Which of 12 crystals that contain scandium has an elastic constant C12 of 101 GPa, within 3 GPa? To answer this, the elastic constant C12 is calculated with LDA in CP2K for one candidate after another. From earlier calculations, the formation energy is already known for each candidate. The values are as follows.

```
candidate          formation energy (eV/atom)
Sc2TeSe2 (R3m)                         -1.571
ScAlP2 (P3m1)                          -0.734
YScP2 (P4/mmm)                         -1.641
ScSbO4 (I4_1/amd)                      -2.252
ScAlN2 (P4/mmm)                        -1.856
Sc4CN3 (Pm-3m)                         -1.842
ScBiTe2S (R3m)                         -0.905
ScAlSb2O6 (R3m)                        -2.424
ScAlAs2 (P3m1)                         -0.622
Sc2Te2Se (R3m)                         -1.400
ScSe (rock salt)                       -1.780
KScTe2 (R-3m)                          -1.340
```

Since earlier results for crystals that contain scandium mostly pair a higher formation energy with a lower elastic constant C12, the formation energy of each candidate serves as a guide to its elastic constant C12.

We start with Sc2TeSe2, which gives 21 GPa. That is too low. A candidate with a lower formation energy is needed, so ScAlSb2O6 (-2.424 eV/atom) comes next and gives 101 GPa. The result lies within the tolerance, which makes this the crystal the search set out to find.